For BN (P-6m2), we want an elastic constant C12 of 262 GPa (within 10 GPa) and ask which biaxial strain in the (0001) plane gives it. Calculations with rev-vdW-DF2 in Quantum ESPRESSO were used to find out. The calculations could be done at -3, -1.5, 0, +1.5 and +3 % only.

We started at -3 % and got 324 GPa. The value from the first run, at the extreme setting, was too high. With only one direction left to go, we moved on to 0 %. This run gave 195 GPa. Following a straight line through the two latest points, the target should be at roughly -1.6 %. At -1.5 %, the closest setting available, we get 255 GPa. That is within the tolerance, so the search stops here.